**Locating a chosen density among crystals that contain molybdenum**

Which of 10 crystals that contain molybdenum reaches a density of 8.0 g/cm³, within 0.1 g/cm³? We answer by computing candidates in turn with HISS in the unnamed plane-wave code. The following table gives the known mean atomic mass for all candidates.

```
candidate          mean atomic mass (u)
TaMoSi (P-62m)                    101.7
HfMoSi (P-62m)                    100.8
Nb2MoCN2 (I4/mmm)                  53.6
MoAs (WC type)                     85.4
MoN (P6_3/mmc)                     55.0
MoP (WC type)                      63.5
Mo3Si (Pm-3n)                      79.0
NbMoSi (P-62m)                     72.3
PtMo3 (Pm-3n)                     120.7
Nb2Fe3Mo (R-3m)                    74.9
```

In earlier results for crystals that contain molybdenum, a higher mean atomic mass usually accompanies a higher density. Candidates are chosen with this in mind.

Our first candidate, HfMoSi, yields 10.3 g/cm³.

The value lies above the target, so we move to a lower mean atomic mass. NbMoSi has 72.3 u and gives 8.0 g/cm³.

The search is complete after two runs, as this crystal meets the target within the tolerance.